The aim is to find the biaxial strain in the (001) plane at which the strain normal to the plane of InAgBi2 (Immm) equals 2.713 % to within 0.300 %. Calculations were performed with PBE in CP2K 2026.2. Within this data set, the setting takes the values -2, -1, +1 and +2 % only.

The search starts at +2 %, with a result of -2.744 %. It is known that a crystal that is stretched in a plane usually gets thinner across it. As the value so far is too low, the next run used +1 % and yielded -1.389 %. A straight line through the last two runs reaches the target at about -2.0 %. The nearest available setting is -2 %, which gives 2.660 %. With this result inside the tolerance, the search is complete. It required three runs.

Table of all runs, in order of execution:

```
strain (%)  normal strain (%)
2                      -2.744
1                      -1.389
-2                      2.660
```